Here is how I found the biaxial strain in the (001) plane at which Ba2ZrSi2O8 (P4bm) has a density of 4.380 g/cm³, to within 0.010 g/cm³. All runs were done with PBE in Quantum ESPRESSO. I should add that I can only run the calculations at -3, -1.5, 0, +1.5 and +3 % and at nothing in between.

I started at 0 % and got 4.436 g/cm³.

The value so far was too high, and since stretching a crystal usually lowers its density, the next setting had to lie on the side that corrects this. I chose +3 %, which gave 4.323 g/cm³.

On a straight line through the previous two points the target falls at about +1.5 %. Taking the nearest setting, +1.5 %, gave 4.378 g/cm³.

Since this lies within the tolerance, the search was complete after three runs.

For reference, the table below lists every run from above in the order it was done.

| strain (%) | density (g/cm³) |
|---|---|
| 0 | 4.436 |
| 3 | 4.323 |
| 1.5 | 4.378 |